Which thickness of a film with (11-20) faces brings In2PN (P3m1) to the set electron affinity

Target: an electron affinity of 3.59 eV for In2PN (P3m1), within 0.06 eV, to be reached by adjusting the thickness of a film with (11-20) faces. Runs use HSE03 in VASP. Before these runs, all structures were relaxed using PBE. Calculations are available at 3.9, 5.8, 7.8 and 9.7 Å and at no other settings.

Starting at 7.8 Å: 4.50 eV. Too high, with no direction known from one run. Second run at 5.8 Å: 4.48 eV.

The last step went the right way but not far enough, so the next run is at 3.9 Å, further on. It gives 3.59 eV. Close enough to 3.59 eV, and the search stops here.